Aim: find the biaxial strain in the (001) plane at which BaCu2S2 (I4/mmm) has a mean nearest-neighbour distance of 2.5463 Å, within 0.0020 Å. The runs use PBEsol in VASP 6.6.1. Only -3, -1.5, 0, +1.5 and +3 % are on offer as run settings.

First run at -3 %: 2.5133 Å. Current result too low. Physically, stretching a crystal usually moves its atoms apart. That points towards 0 %, which returns 2.5347 Å. A straight line through the last two runs reaches the target at about +1.6 %. The nearest setting available is +1.5 %, which gives 2.5466 Å. This is within tolerance, so the answer is +1.5 %, giving 2.5466 Å against a target of 2.5463 Å. In all, three runs were needed.